Which of 9 crystals of space group P-4m2 that contain phosphorus had a band gap of 0.56 eV, within 0.04 eV? To find out, we calculated the band gap of one candidate at a time, using PBEsol in Elk. We did not relax the structures in this step. They had already been relaxed with r2SCAN.

We already had the mean atomic mass of all candidates, as shown in the table below.

| candidate | mean atomic mass (u) |
|---|---|
| ZnSnP2 | 61.5 |
| In2AsP | 83.9 |
| AlBP2 | 24.9 |
| ZnSiP2 | 38.9 |
| Ga2AsP | 61.3 |
| GaBP2 | 35.6 |
| B2AsP | 31.9 |
| In2SbP | 95.6 |
| ZnPbP2 | 83.6 |

Among crystals of space group P-4m2 that contain phosphorus, a higher mean atomic mass had mostly gone together with a smaller band gap in earlier results. This pattern helped us decide which candidate to try.

The search started with In2AsP. The calculation gave 0.00 eV. The last value was too low, so we looked for a lower mean atomic mass. With 35.6 u, GaBP2 fit, and it gave 0.34 eV. We were below the target. Following the rule of thumb, we tried AlBP2, whose mean atomic mass of 24.9 u is lower. The result was 0.59 eV. This was the crystal we had been looking for, so the search stopped here.